Using PBEsol in VASP 6.6.1, I searched for the strain along [001] under uniaxial stress that brings the uniaxial stress of ZnSnP2 (I-42d) to -2.2 GPa, within 0.2 GPa. The available settings are -3, -1.5, +1.5 and +3 %. No runs are possible between or beyond these values.

The search began at +1.5 %, with a result of 1.1 GPa. The value so far is too high. Since more stretching needs more tensile stress, I moved to -3 %, which gave -2.1 GPa. Since this lies within the tolerance, no further runs were needed. The search took two runs in total.